### Lattice parameter a of Pd (fcc) as a function of share of Pd replaced by Co

Calculations with PBEsol in VASP were used to determine the share of Pd replaced by Co at which the lattice parameter a of Pd (fcc) reaches 3.472 Å, within 0.020 Å. No settings other than 0, 25, 50, 75 and 100 % were considered in the calculations.

First, a run at 50 % is performed, giving 3.700 Å. This is too high, and the direction cannot be told from one run, so a second run is made at 100 %, giving 3.462 Å. This value lies within the tolerance, so the search was concluded after two runs. By interpolation between the runs, a value of exactly 3.472 Å corresponds to about 97.9 %.